**Searching crystals of space group P4/nmm for a target effective hole mass**

Among 13 crystals of space group P4/nmm, one with an effective hole mass of 0.317 mₑ, within 0.010 mₑ, is sought. Each candidate gets a separate r2SCAN calculation in the unnamed plane-wave code. For each candidate, the band gap from earlier calculations is as follows:

| candidate | band gap (eV) |
|---|---|
| YCuSeO | 1.77 |
| ScInN2 | 0.87 |
| LaMnBiO | 0.65 |
| YCuSO | 1.95 |
| LaMnSbO | 0.73 |
| NaLiTe | 2.94 |
| NaAgTe | 0.96 |
| LaHS | 0.39 |
| CsMgBi | 1.00 |
| CaMgBiF | 1.07 |
| NaCuTe | 1.23 |
| CaZnBiF | 0.48 |
| BaCdBiF | 0.49 |

Within crystals of space group P4/nmm, earlier results indicate that the effective hole mass is mostly larger where the band gap is larger. This guides which candidate comes next. The search starts with NaLiTe, which gives 0.529 mₑ. Above the target. Next is YCuSeO, whose band gap is smaller at 1.77 eV, giving 0.662 mₑ. For YCuSeO, the result moved away from the target. The band gap is only a rough guide, and another candidate comes next. A smaller band gap should lower the result, so CaZnBiF (0.48 eV) follows and gives 0.320 mₑ. That matches the target of 0.317 mₑ, so this is the crystal sought. The search ends after three runs.